### A survey of films that contain selenium for a chosen ionisation energy

The task is to find, among 13 films that contain selenium, a crystal with an ionisation energy of 5.88 eV, give or take 0.05 eV. Calculations with PBEsol, carried out in SIESTA, are made for one candidate after another. The structures used here were not relaxed with the same method but had been relaxed beforehand with r2SCAN.

Each candidate's band gap is available from earlier calculations, and the table that follows sets these values side by side.

| candidate | crystal structure | film | band gap (eV) |
|---|---|---|---|
| ZrHfSe4(010) | P2_1/m | 4.0 Å | 1.51 |
| MgZn4SeS4(11-20) | R3m | 5.8 Å | 2.73 |
| ZnSe(11-20) | wurtzite | 6.1 Å | 2.62 |
| Tl3AsSe3(11-20) | R3m | 9.8 Å | 1.23 |
| Cd5TeSe2S2(100) | I-4m2 | 4.3 Å | 1.74 |
| InAgSe2(110) | I-42d | 13.1 Å | 0.89 |
| Cd5SeS4(11-20) | R3m | 4.2 Å | 2.32 |
| Cu2GeSe3(100) | Imm2 | 4.0 Å | 0.81 |
| Cd4Te2SeS(11-20) | R3m | 6.6 Å | 1.65 |
| Cd3TeSe2(110) | Cmc2_1 | 4.3 Å | 2.41 |
| Sn3TeSeS(11-20) | P3m1 | 4.2 Å | 1.13 |
| MgPbSeS(11-20) | P-6m2 | 7.9 Å | 1.65 |
| Pb2SeS(100) | P4/nmm | 4.3 Å | 1.59 |

The choice of candidates is guided by what earlier results show for films that contain selenium, namely that those with a larger band gap mostly have a higher ionisation energy. Taking MgPbSeS(11-20) first, we obtain 5.22 eV. Since the value lies below the target, we turn to a crystal with a larger band gap, namely Cd3TeSe2(110) with 2.41 eV, and obtain 5.86 eV. This crystal is therefore the one the search was looking for.